# Strain along [110] under uniaxial stress as a handle on the volume per atom of GaPb2SbO6 (P4/mmm)

The task is to find the strain along [110] under uniaxial stress that brings the volume per atom of GaPb2SbO6 (P4/mmm) to 12.661 Å³, within 0.007 Å³, using PBEsol in VASP. Before guessing, remember that the setting can only be 0, +0.75, +1.5 and +2.25 %, because those are the runs we are able to do.

Starting with 0 %, the result is 12.529 Å³. Here is the reasoning. The value is too low, and stretching a crystal usually gives it more volume. Following that, we pick +1.5 % and get 12.616 Å³. From a linear estimate based on the last two runs, the target should be near +2.28 %, so the next run is at +2.25 %, the nearest available, giving 12.662 Å³. That is within the tolerance, so we stop.